# Looking through crystals of space group I-4m2 for a given Fermi velocity

Using PBE in SIESTA 5.4.2, we calculate the Fermi velocity of 12 crystals of space group I-4m2 one at a time until one comes to 2.990 ×10⁵ m/s, within 0.300 ×10⁵ m/s. From earlier calculations, the mean nearest-neighbour distance of each candidate is already known, and the table below lists these values.

| candidate | mean nearest-neighbour distance (Å) |
|---|---|
| Cu2PtRh | 2.68 |
| TiGaAgRu | 2.69 |
| TiAlAgRu | 2.67 |
| SnPb | 3.18 |
| AlCu2Pt | 2.65 |
| InPb | 3.19 |
| AlNiAu | 2.59 |
| GaSi | 2.62 |
| SiPb | 2.93 |
| GePb | 3.00 |
| TiCuAgRu | 2.58 |
| TaAl2Ni | 2.70 |

For crystals of space group I-4m2, earlier results suggest that the Fermi velocity is mostly higher where the mean nearest-neighbour distance is larger. We let this guide the search.

AlNiAu goes first, with a Fermi velocity of 6.163 ×10⁵ m/s. The result is above the target, so we pick a crystal with a smaller mean nearest-neighbour distance. TiCuAgRu, at 2.58 Å, gives 2.986 ×10⁵ m/s. This crystal meets the target of 2.990 ×10⁵ m/s within the tolerance, which ends the search after two runs.